### SrSe (rock salt): the share of Se replaced by Te needed for a target Young's modulus

The aim is the share of Se replaced by Te at which the Young's modulus of SrSe (rock salt) comes to 54 GPa, within 1 GPa. The runs use PBEsol in VASP 6.6.1. Calculations are available only at 0, 25, 50, 75 and 100 %.

At 0 %, the first run yields 72 GPa. Starting from an end of the range gave a value that was too high. All remaining settings lie on one side, and 25 % is next. The result is 66 GPa. By a linear estimate the target lies at about 75 %. The run at 75 %, the nearest setting, gives 58 GPa. The linear estimate from the last two runs is about 100 %. The closest setting available is 100 %, which gives 54 GPa. The result lies close enough to 54 GPa, within the tolerance, and the search is complete.